Films with (001) faces with a prescribed ionisation energy

The target is an ionisation energy of 5.22 eV, within 0.10 eV, among 13 films with (001) faces. Each candidate is calculated in turn with PBE, using VASP 6.6.1. Below, the band gap of each candidate is given as found in earlier calculations.

```
candidate     crystal structure              film  band gap (eV)
BaAgO2(001)                Cmcm             8.7 Å            0.9
Si(001)                    Cmcm  12.8 Å, H-capped            0.6
MgC2(001)                I4/mmm            11.3 Å            2.4
Sc2InN3(001)               Immm            19.4 Å            0.5
ZrSiO4(001)              I4_1/a            10.6 Å            4.0
Na2SO4(001)                Fddd            12.5 Å            4.7
KF(001)               rock salt             5.4 Å            5.0
SiGe4(001)                 C2/m   5.5 Å, H-capped            2.0
GeSnO4(001)              P2_1/c             5.1 Å            1.1
WPbO4(001)               I4_1/a             9.2 Å            3.3
Y2HfO5(001)                Cmcm            10.9 Å            3.0
ScTaO4(001)                P2/c             7.7 Å            3.0
LaInO3(001)                Pnma             5.8 Å            2.3
```

Earlier results for films with (001) faces show that those with a larger band gap mostly have a higher ionisation energy. This guides the choice among the candidates.

For ScTaO4(001), the first candidate, the calculation gives 6.47 eV. Too high a value calls for a smaller band gap. The candidate SiGe4(001), with 2.0 eV, is calculated next and gives 5.18 eV. The search ends here, since this crystal meets the target of 5.22 eV.